Calculations with PBEsol, carried out in Quantum ESPRESSO 7.5, are used to find the pressure at which Si3SnC4 (P-43m) has a volume per atom of 10.94 Å³, to within 0.03 Å³. At settings other than 0, 4, 8 and 12 GPa, no runs could be done.

The search begins at 8 GPa, where the result is 11.12 Å³.

It is known that pressure lowers the volume per atom. With the current value too high, the search therefore moves to 12 GPa, where the result is 10.94 Å³.

This result is close enough to the target of 10.94 Å³, so the search stops here, after two runs in total.